The target is a band gap of 2.9 eV, within 0.1 eV, among 13 crystals that contain indium. The band gap is obtained for one candidate at a time from LDA calculations in GPAW. All values refer to crystal structures that had been relaxed with HSE06 in an earlier step.

For all candidates, the mean atomic mass is available beforehand. The values are as follows.

| candidate | mean atomic mass (u) |
|---|---|
| InP (wurtzite) | 72.90 |
| InBiO3 (Cm) | 74.36 |
| In6Te2SeS12 (I4/m) | 67.04 |
| InAlN2 (Pna2_1) | 42.45 |
| InCu2BS4 (I-4) | 47.62 |
| AgInTe2 (I-42d) | 119.47 |
| YIn3O6 (R3) | 52.94 |
| AlGa3In6P10 (C2) | 61.74 |
| In2S3 (Cc) | 65.16 |
| Y3InO6 (R3) | 47.75 |
| Na2InH4BrO4 (P4/nmm) | 25.73 |
| Li2InBS4 (I-4) | 33.47 |
| Ga3In2As5 (Imm2) | 81.34 |

In earlier results for crystals that contain indium, the mean atomic mass and the band gap mostly move in opposite directions: a higher mean atomic mass goes with a smaller band gap. This is used to select candidates.

Starting with YIn3O6, the calculation gives a band gap of 2.0 eV. As the value falls short of the target, the next candidate is chosen with a lower mean atomic mass. This is Li2InBS4 (33.47 u), which yields 2.9 eV. This identifies the crystal sought, after two runs.